### The transverse strain of WMo (Cmmm) as a function of strain along [001] under uniaxial stress

In this example, runs with PET-OMat-S in UPET are made at different settings of strain along [001] under uniaxial stress until the transverse strain of WMo (Cmmm) lies within 0.1 % of 0.5 %. The setting can take only the values -1.6, -0.8, +0.8 and +1.6 %, and each run uses one of these.

Starting at +1.6 %, the calculation gives −0.5 %.

The current value is too low, and a crystal that is stretched in one direction usually shrinks across it. Accordingly, +0.8 % is chosen next. It gives −0.2 %.

From a linear estimate based on the last two runs, the target should be reached at roughly −1.07 %. The nearest available setting is −0.8 %, so the next run is made there. It gives 0.2 %.

A linear estimate gives about −2.00 %. The next run uses the nearest available setting, −1.6 %, and yields 0.5 %.

This meets the target of 0.5 % within the tolerance. The search is complete.